**Searching among crystals of three elements for a given elastic constant C33**

Which of 15 crystals of three elements has an elastic constant C33 of 64.07 GPa, within 10.00 GPa? We calculate the elastic constant C33 for one candidate at a time, using MACE-MPA-0 in MACE. Earlier calculations provide a useful starting point. The table lists the mean nearest-neighbour distance of every candidate.

\begin{tabular}{lr}
\hline
candidate & mean nearest-neighbour distance (Å) \\
\hline
GdAl3Ni (I4mm) & 2.4865 \\
Sr3Rh2O7 (I4/mmm) & 2.1460 \\
Hg2TeSe (P3m1) & 2.7630 \\
Zr4AlC3 (P6\_3/mmc) & 2.3895 \\
NaTaO2 (P6\_3/mmc) & 2.2112 \\
Nb2CoIr (P4/mmm) & 2.7180 \\
ScTiO3 (R3c) & 2.0262 \\
TiCoCu2 (P4mm) & 2.4783 \\
MgTiN2 (P3m1) & 2.0324 \\
ScInSe3 (P6\_3/mmc) & 2.6873 \\
AlInS3 (R-3c) & 2.4340 \\
Cs5AuSb2 (R-3m) & 3.4383 \\
CaCuSe2 (P4/mmm) & 2.6192 \\
YGaO3 (R32) & 2.0902 \\
HfCo3C2 (P6/mmm) & 2.1154 \\
\hline
\end{tabular}

In earlier results for crystals of three elements, crystals with a larger mean nearest-neighbour distance mostly show a lower elastic constant C33. The choice of candidate follows this trend. Our first calculation is for ScInSe3. The elastic constant C33 is 95.47 GPa. We are above the target, so the next crystal should have a larger mean nearest-neighbour distance. Hg2TeSe fits, with 2.7630 Å, and gives 58.12 GPa. This is within the tolerance of the target, so this crystal is the one we were looking for.